In this part we want to find the biaxial strain in the (100) plane at which the density of CoSO4 (Cmcm) reaches 3.847 g/cm³, within 0.010 g/cm³. To answer this we ran calculations with r2SCAN in VASP. The runs were limited to -2.4, -1.2, 0, +1.2 and +2.4 %, so no other settings were available to us.

We started at 0 % and got 3.888 g/cm³. Our current value is too high. From physics we expect that stretching a crystal usually lowers its density. Following that, we chose +2.4 %, and it gave 3.760 g/cm³.

A straight line through the last two runs reaches the target at about +0.8 %. The nearest setting we can use is +1.2 %, and it gives 3.824 g/cm³. The target of 3.847 g/cm³ lies between the results for 0 % and +1.2 %, which are neighbouring settings, but neither result is within the tolerance. The closest one is +1.2 % with 3.824 g/cm³. A straight line between the two results would reach the target at about +0.8 %.